The task is to find out at which share of Sr replaced by Ba the density of Sr2BrN (R-3m) equals 4.7 g/cm³, within 0.1 g/cm³, using calculations with PET-OMAD-S in UPET. We can only run the calculations at the following settings: 0, 25, 50, 75 and 100 %. Values in between are not available.

We start at 100 % and get 5.4 g/cm³. Here is what we know so far: the first run used the end of the range, and its value is too high. The remaining settings all lie on one side of it. Trying 50 % next, we get 5.0 g/cm³.

Since the last step helped but fell short, the next run goes further, to 25 %. It gives 4.9 g/cm³. The last step went the right way but not far enough, so we go further, to 0 %. This gives 4.7 g/cm³. We have hit the target of 4.7 g/cm³ closely enough, so no more runs are needed. In total the search took four runs.

Below you will find all of the runs above, listed in the order in which they were done.

\begin{tabular}{lr}
\hline
share replaced (\%) & density (g/cm³) \\
\hline
100 & 5.4 \\
50 & 5.0 \\
25 & 4.9 \\
0 & 4.7 \\
\hline
\end{tabular}